Calculations with rSCAN in VASP are used to search 12 crystals with the rock-salt structure for one whose elastic constant C11 comes to 82 GPa, allowing a deviation of 20 GPa, with one candidate calculated at a time. The volume per atom of each candidate, known from earlier calculations, is listed in the following table.

```
candidate	volume per atom (Å³)
PbS	26.4
HfN	11.4
VN	8.6
ZrAs	20.3
MgO	9.2
CaO	13.8
CdO	13.1
TiN	9.5
BaO	21.2
BaTe	44.5
BaS	33.4
ZrN	12.0
```

For crystals with the rock-salt structure, earlier results indicate that a larger volume per atom mostly comes with a lower elastic constant C11. This relation is used to direct the search. The first crystal calculated is CdO, which gives 225 GPa. With the value too high, the next choice is ZrAs, which has a larger volume per atom of 20.3 Å³ and gives 311 GPa. The outcome for ZrAs goes against the rule of thumb, since it lies further from the target, and so the volume per atom cannot be all that matters. The search carries on. Because the value exceeds the target, BaS is tried next, since its volume per atom of 33.4 Å³ is larger. It returns 100 GPa. It follows that this is the crystal being looked for, found after three runs.